Finding a crystal with a given maximum zone-centre phonon frequency without LO shift among crystals that contain gallium

Here we search for a maximum zone-centre phonon frequency without LO shift of 214.83 cm⁻¹, within 7.00 cm⁻¹, among 11 crystals that contain gallium. Candidates are calculated one at a time with PBE in GPAW. We already know the mean atomic mass of all candidates. They are listed below.

| candidate | structure | mean atomic mass (u) |
|---|---|---|
| GaAuTeSe | P4/mmm | 118.32 |
| Li2LaGa | Heusler | 55.63 |
| GaBSbAs | Pmm2 | 69.30 |
| NaLaGa8 | C2/m | 71.97 |
| AlGaAu | half-Heusler | 97.89 |
| Sc3GaGe | Pm-3m | 55.44 |
| AlGa2Sb3 | P3m1 | 88.62 |
| GaSb | zinc blende | 95.74 |
| CaGa2As2 | R-3m | 65.87 |
| AlGaBi2 | P3m1 | 128.67 |
| GaIn3Sb2As2 | P-4m2 | 100.94 |

To choose the next candidate, we use a trend seen in earlier results for crystals that contain gallium: those with a higher mean atomic mass mostly have a lower maximum zone-centre phonon frequency without LO shift. Our first run is for CaGa2As2, which gives 268.85 cm⁻¹. Too high. Next is NaLaGa8, whose mean atomic mass is higher, at 71.97 u. Its result is 233.51 cm⁻¹. That is too high, so the next candidate should have a higher mean atomic mass: GaSb, with 95.74 u. It gives 211.41 cm⁻¹. That meets the target of 214.83 cm⁻¹ within the tolerance, so this is the crystal we wanted.